I want to find, among 10 crystals that contain sulfur, one with a band gap of 0.57 eV, within 0.10 eV. I compute the candidates one after another with WC in Quantum ESPRESSO 7.5. The crystal structures were relaxed beforehand with PBEsol.

The candidates and their known mean atomic masses:

```json
[
  {"candidate": "ZnHg3S4", "structure": "P-43m", "mean atomic mass (u)": 99.4},
  {"candidate": "ZnS", "structure": "P6_3/mmc", "mean atomic mass (u)": 48.7},
  {"candidate": "Li2S", "structure": "antifluorite", "mean atomic mass (u)": 15.3},
  {"candidate": "RbLaS2", "structure": "R-3m", "mean atomic mass (u)": 72.1},
  {"candidate": "BaMoSO2", "structure": "P4/mmm", "mean atomic mass (u)": 59.5},
  {"candidate": "Zn3Cd3TeS5", "structure": "P3m1", "mean atomic mass (u)": 68.4},
  {"candidate": "Hg5Se4S", "structure": "R3m", "mean atomic mass (u)": 135.1},
  {"candidate": "YCuSO", "structure": "R3m", "mean atomic mass (u)": 50.1},
  {"candidate": "SrHfS3", "structure": "P4mm", "mean atomic mass (u)": 72.5},
  {"candidate": "Zn2SeS", "structure": "P-4m2", "mean atomic mass (u)": 60.4}
]
```

I guide the choice by a trend seen in earlier results for crystals that contain sulfur: those with a higher mean atomic mass mostly have a smaller band gap.

I start with ZnS. Its band gap comes out as 1.54 eV. Since the result exceeds the target, I choose SrHfS3, with a higher mean atomic mass of 72.5 u. It yields 0.58 eV. This is the crystal sought. The search is complete.